**Among crystals that contain iodine, one crystal with the wanted formation energy**

Among 13 crystals that contain iodine, a crystal is sought whose formation energy is -1.697 eV/atom, within 0.070 eV/atom. Each candidate is calculated in turn with PBEsol, using VASP. From earlier calculations, the candidates have the following values of volume per atom.

| candidate | volume per atom (Å³) |
|---|---|
| CsRbGeI6 (F-43m) | 39.5 |
| CsPbI2Br (Pmmm) | 43.9 |
| InI (zinc blende) | 57.0 |
| CsI (rock salt) | 55.9 |
| Fe2AsI (R3m) | 20.1 |
| Cs3Rb2I3Br2 (I4/mmm) | 49.5 |
| Ca2PI (P3m1) | 31.8 |
| Rb2IBrO6 (R3m) | 17.9 |
| Cs3Sn2PbI9 (P-3m1) | 47.0 |
| Na4HI3 (Pm-3m) | 30.4 |
| Y2PICl2 (Pmmm) | 28.3 |
| KAu3IN (P3m1) | 26.8 |
| AlCuIN (R3m) | 17.9 |

For crystals that contain iodine, previous results indicate that the formation energy is mostly lower where the volume per atom is larger. Candidates are chosen accordingly.

For the first candidate, Rb2IBrO6, the formation energy is found to be -0.932 eV/atom.

This is too high, so a crystal with a larger volume per atom is taken next: Ca2PI, whose volume per atom is 31.8 Å³. It gives -1.441 eV/atom.

A linear estimate places the target at a volume per atom of about 38.8 Å³. Among the remaining candidates, CsRbGeI6 is nearest with 39.5 Å³, and its result is -0.983 eV/atom.

The result for CsRbGeI6 moved away from the target, contrary to the rule of thumb. The volume per atom therefore does not decide the matter alone. The search continues. Since the result is too high, CsI is chosen next for its larger volume per atom of 55.9 Å³. The result is -1.699 eV/atom.

With the target at -1.697 eV/atom, this result is close enough, and the search concludes with this crystal.